Which of the sheets that contain oxygen has the wanted work function

We look for a crystal among 10 sheets that contain oxygen with a work function of 5.42 eV. A result within 0.10 eV counts. Each candidate is calculated on its own with rev-vdW-DF2 in VASP. For each candidate, the mean nearest-neighbour distance is already known from earlier calculations. The table shows these values.

```
candidate                         form  mean nearest-neighbour distance (Å)
VClO                      single layer                               2.0831
In2O                      single layer                               2.4440
CoO2                          3 layers                               1.8671
TiClO                     single layer                               2.1277
TaMoO4                    single layer                               2.0533
CuSn2O3                       2 layers                               2.1507
MnOF                      single layer                               1.8972
FeClO                     single layer                               2.0493
CoI2O8                    single layer                               1.8274
IrO2       parallel, O over a deeper O                               2.0268
```

Earlier results for sheets that contain oxygen show a trend. Those with a larger mean nearest-neighbour distance mostly have a smaller work function. I used this to choose the next candidate.

The first candidate is CuSn2O3. Its work function comes out as 4.43 eV. The value is too low, so the next crystal needs a smaller mean nearest-neighbour distance. We try IrO2 (2.0268 Å) and get 6.66 eV. Fitting a straight line to the last two results, we expect the target at a mean nearest-neighbour distance of about 2.0957 Å. The best match left is VClO, with 2.0831 Å. This gives 5.36 eV. The value is close enough to 5.42 eV. This crystal is the answer.